Screening crystals of space group I-42d for a given maximum zone-centre phonon frequency without LO shift

Here is how I searched 10 crystals of space group I-42d for a maximum zone-centre phonon frequency without LO shift of 226 cm⁻¹, to within 10 cm⁻¹. Each candidate was calculated separately with PET-OMAD-S in UPET. I already had the volume per atom of every candidate from previous calculations, listed below.

```
candidate,volume per atom (Å³)
CdSiP2,20.92
LiInS2,22.40
CdSnAs2,28.00
AlAuS2,20.50
CdGeP2,22.12
CdSiAs2,23.74
Be2TeSe,19.36
MgSnAs2,27.57
CdGeAs2,25.02
MgGeBi2,34.17
```

The choice was guided by earlier results on crystals of space group I-42d: those with a larger volume per atom mostly have a lower maximum zone-centre phonon frequency without LO shift. I began with CdGeAs2 and found a maximum zone-centre phonon frequency without LO shift of 256 cm⁻¹. That was too high. I tried MgSnAs2 next, with a volume per atom of 27.57 Å³, which is larger, and found 280 cm⁻¹. MgSnAs2 moved the result away from the target despite its volume per atom, which shows that volume per atom isn't the whole story. The search went on from there. As the result is too high, CdSnAs2 is chosen next, its volume per atom of 28.00 Å³ being larger. It produces 222 cm⁻¹. That makes this the crystal I was after, matching 226 cm⁻¹ closely enough.